## Searching films with (100) faces for a given ionisation energy

I have 14 films with (100) faces to choose from and want one with an ionisation energy of 4.68 eV, within 0.20 eV. The ionisation energy is calculated with PBE in VASP, candidate by candidate.

Earlier calculations give the band gap of each candidate, listed in the table below.

```
candidate        crystal structure             film  band gap (eV)
YZnAsO(100)                 P4/nmm            5.9 Å           0.36
GaPSe4(100)                    I-4           12.0 Å           1.32
Ga2InAs3(100)                I-4m2           10.4 Å           0.66
Sc3GaN4(100)                I4/mmm            6.7 Å           1.03
CdSnO3(100)                   C2/m           17.4 Å           0.74
GaInO3(100)                   C2/m           12.9 Å           1.61
SrTiO3(100)                 I4/mcm           11.1 Å           2.49
BiF3(100)                     Pnma            9.8 Å           4.44
Zn5Se3S2(100)                I-4m2            8.0 Å           1.97
Si3Sn(100)                    Pmma  4.0 Å, H-capped           1.34
SiGeO4(100)                P-42_1m            8.7 Å           2.77
Li3AgBrCl3(100)               I4mm           10.3 Å           2.69
InHO2(100)                  Pmn2_1            5.0 Å           1.47
InAlN2(100)                 Pna2_1            8.6 Å           0.96
```

Earlier results for films with (100) faces show that those with a larger band gap mostly have a higher ionisation energy. I use this to guide my choice. The first candidate is InHO2(100). Its ionisation energy comes out as 6.20 eV. That is too high, so I turn to a crystal with a smaller band gap: YZnAsO(100), whose band gap is 0.36 eV. It gives 3.51 eV. If I draw a straight line through the last two results, the target falls at a band gap of about 0.84 eV. The closest remaining candidate is CdSnO3(100), at 0.74 eV, and it yields 6.82 eV. The linear estimate from the last two results is a band gap of about 0.49 eV. Among the remaining crystals, Ga2InAs3(100) with 0.66 eV is nearest, and its result is 4.82 eV. This candidate is the one I wanted, found after four runs.